The goal here is to find, among 10 crystals of the WC type, a crystal with a volume per atom of 12.20 Å³, within 0.50 Å³. Each candidate is calculated separately with PBE in ABINIT 10.8.3. For every candidate, the mean atomic mass is already known. It is given in the following table.

```
candidate,mean atomic mass (u)
InSb,118.3
GaN,41.9
NbN,53.5
AlSb,74.4
AlP,29.0
NbP,61.9
ZrN,52.6
MgPt,109.7
GaSb,95.7
AlCo,43.0
```

The choice of candidate is guided by earlier results for crystals of the WC type, in which a higher mean atomic mass mostly came with a larger volume per atom.

The first candidate is GaN, with a volume per atom of 10.35 Å³.

Since the result is below the target, we look for a higher mean atomic mass. ZrN, at 52.6 u, gives 12.48 Å³.

This result meets the tolerance, so this crystal is the one we wanted.